We sought the pressure at which the lattice parameter c of RuO2 (rutile) reaches 3.1337 Å, within 0.0009 Å, using PET-OMat-S calculations in UPET 0.3.1. Only the settings 0, 3, 6 and 9 GPa can be computed.

We started at 6 GPa and obtained 3.1275 Å. So far the result is too low. It is known that pressure usually shortens the lattice parameters. The search therefore moves to 3 GPa. There the value is 3.1332 Å. This meets the tolerance. In total, the search required two runs.